Calculations with PBE in the unnamed plane-wave code, done for one candidate at a time, are used to find which of 12 crystals of space group R3m has a maximum atomic spin moment of 4.3 μB, within 0.1 μB. Earlier calculations give the following values of volume per atom for the candidates.

| candidate | volume per atom (Å³) |
|---|---|
| CrAgS2 | 18.453 |
| MnZn4Se5 | 23.983 |
| CrAgSe2 | 21.449 |
| MnHgSe2 | 27.997 |
| CrAgTe2 | 26.495 |
| MnCrCd2Pt2 | 20.567 |
| Co4Ni2Rh | 11.552 |
| ZnNiIN | 17.781 |
| EuGdO2 | 19.962 |
| Mn2Fe2Co2PdPt | 13.390 |
| NaLiMgMn3O8 | 10.751 |
| Nb3AlCo8 | 12.478 |

Among crystals of space group R3m, a larger volume per atom has mostly gone with a larger maximum atomic spin moment in earlier results, and the search uses this as a guide.

The search begins with CrAgSe2, which gives 2.8 μB. Too low. Moving to a larger volume per atom, the next choice is CrAgTe2 (26.495 Å³), which yields 3.0 μB. Since the result is too low, the next candidate has a larger volume per atom. MnHgSe2, with 27.997 Å³, gives 4.2 μB. Since the result falls within the tolerance of the target, this crystal is the answer and the search ends.